Screening crystals of space group R-3 by Young's modulus

Which of 13 crystals of space group R-3 has a Young's modulus of 56 GPa, to within 9 GPa? We calculate the Young's modulus one candidate at a time with MACE-MPA-0 in MACE.

For each candidate the volume per atom is already known from earlier calculations:

```json
[
  {"candidate": "Fe5CuSe6", "volume per atom (Å³)": 16.2},
  {"candidate": "Li2TaAsO6", "volume per atom (Å³)": 10.0},
  {"candidate": "CaY2CrO6", "volume per atom (Å³)": 13.1},
  {"candidate": "ZnPbCl6", "volume per atom (Å³)": 26.2},
  {"candidate": "CdHgC2O6", "volume per atom (Å³)": 12.5},
  {"candidate": "GaInS3", "volume per atom (Å³)": 20.7},
  {"candidate": "BaTiAl2O6", "volume per atom (Å³)": 14.0},
  {"candidate": "MgGeSe3", "volume per atom (Å³)": 23.3},
  {"candidate": "Al6WO12", "volume per atom (Å³)": 9.3},
  {"candidate": "SnPb3O6", "volume per atom (Å³)": 15.1},
  {"candidate": "CaSnO3", "volume per atom (Å³)": 13.9},
  {"candidate": "V6Mo", "volume per atom (Å³)": 13.7},
  {"candidate": "BaY2FeO6", "volume per atom (Å³)": 15.7}
]
```

Earlier work on crystals of space group R-3 shows that their Young's moduli mostly fall as their volumes per atom grow, so the volume per atom of a candidate is a fair guide to its Young's modulus. Our first choice is Fe5CuSe6, with a result of 76 GPa. The result is above the target. Next is MgGeSe3, with a larger volume per atom of 23.3 Å³, which gives 36 GPa. A straight line through the last two points reaches the target at a volume per atom near 19.8 Å³. The best match left is GaInS3, with a volume per atom of 20.7 Å³, which gives 59 GPa. So this is the crystal that matches the target of 56 GPa, and the search ends.